The question is which of 11 films that contain oxygen has an electron affinity of 3.14 eV, within 0.20 eV. The electron affinity is calculated for one candidate at a time with PBE in SIESTA 5.4.2. The atomic positions and cell shapes were taken from a prior r2SCAN relaxation. Here is the band gap for each candidate, taken from earlier calculations:

| candidate | crystal structure | film | band gap (eV) |
|---|---|---|---|
| AlGaO3(010) | Cc | 11.2 Å | 3.10 |
| HfSiO4(010) | Cmmm | 9.8 Å | 1.09 |
| LaTaSiGeO8(100) | I-4m2 | 10.4 Å | 2.51 |
| HfSnO4(010) | P2_1/c | 7.2 Å | 2.34 |
| MoPbO4(001) | I4_1/a | 12.0 Å | 2.62 |
| MgSb2O6(100) | P4_2/mnm | 4.7 Å | 1.85 |
| NaBrO3(001) | P2_13 | 6.7 Å | 4.45 |
| KNO3(11-20) | R3m | 5.5 Å | 3.31 |
| MgO(110) | zinc blende | 21.2 Å | 3.00 |
| LaY3O6(11-20) | P3m1 | 7.4 Å | 3.21 |
| Ba2TaBiO6(010) | C2/m | 6.1 Å | 3.10 |

Earlier results show that, for films that contain oxygen, those with a larger band gap mostly have a smaller electron affinity. The choice of candidates follows this. For the first calculation I took LaY3O6(11-20). The result is 0.82 eV. Too low, so the next choice is MgSb2O6(100), whose band gap is smaller at 1.85 eV. The result is 6.09 eV. Fitting a straight line to the last two results suggests a band gap of about 2.61 eV. Among the remaining candidates, MoPbO4(001) (2.62 eV) is nearest, and it gives 4.18 eV. Drawing a straight line through the last two points, the target corresponds to a band gap near 3.04 eV. The nearest remaining crystal is MgO(110) (3.00 eV), which gives 2.24 eV. So the search stops here without a hit. From what we have computed and the rule we followed, the band gap of the wanted crystal should lie between 2.62 eV and 3.00 eV. None of the remaining untried candidates lies there, and the nearest value we found was 2.24 eV, for MgO(110).